The band gap of BaCaMg4As4 (P2/m) depends on the biaxial strain in the (001) plane. Runs with HSE06@PBE in GPAW 26.7.0 are used to find where it comes to 1.79 eV, within 0.01 eV. The structures used here come from an earlier relaxation with PBEsol. Runs can only be done at -2.4, -1.6, -0.8 and 0 %. Nothing in between is available.

A first run at -0.8 % gives a value of 1.71 eV. The value is below the target. To find the direction, a second run is made at 0 %, giving 1.79 eV. This lies within the tolerance, and the search ends.